Picking out one of the point defects in crystals that contain titanium by its change in volume per atom

Using VASP with r2SCAN+D3(BJ), I went through 13 point defects in crystals that contain titanium one at a time to find one with a change in volume per atom of −4.53 %, within 0.20 %.

Here is the distance to the site's neighbours for each candidate, taken from earlier calculations.

| candidate | crystal structure | defect | mean distance to neighbours (Å) |
|---|---|---|---|
| HfTiSe2S2 | P2/m | Al-doped, cell of 24 atoms | 2.48 |
| Zr2TiVS8 | P-3m1 | Se-doped, cell of 36 atoms | 2.57 |
| ZrTiSe2S2 | Pm | Cl-doped, cell of 24 atoms | 2.66 |
| TiPtTe2Se2 | P-3m1 | Bi-doped, cell of 24 atoms | 2.94 |
| TiSn2S6 | P-3m1 | Zr-doped, cell of 36 atoms | 2.56 |
| TiMoSe2S2 | P3m1 | As-doped, cell of 24 atoms | 2.64 |
| TiPdMoS6 | Cm | Sb-doped, cell of 27 atoms | 2.78 |
| TiPt3Se7S | Pm | 14.3% Br | 2.75 |
| TiSnSe4 | P3m1 | Sb-doped, cell of 24 atoms | 2.83 |
| TiPtS4 | P-3m1 | N-doped, cell of 24 atoms | 1.94 |
| HfTiSe4 | P-3m1 | 25% Cl | 2.61 |
| HfTi4Se5S5 | P3m1 | 6.67% As | 2.52 |
| TiSn2Se6 | P-3m1 | 25% In | 2.72 |

Past results on point defects in crystals that contain titanium point one way. A larger distance to the site's neighbours usually comes with a larger change in volume per atom, and that helps decide what to try.

First candidate: Se-doped Zr2TiVS8. Its change in volume per atom comes out at 0.56 %. That's too high, so next is a crystal with a smaller distance to the site's neighbours: N-doped TiPtS4, at 1.94 Å. It gives −4.39 %. So this crystal is the one, and no further candidates need checking.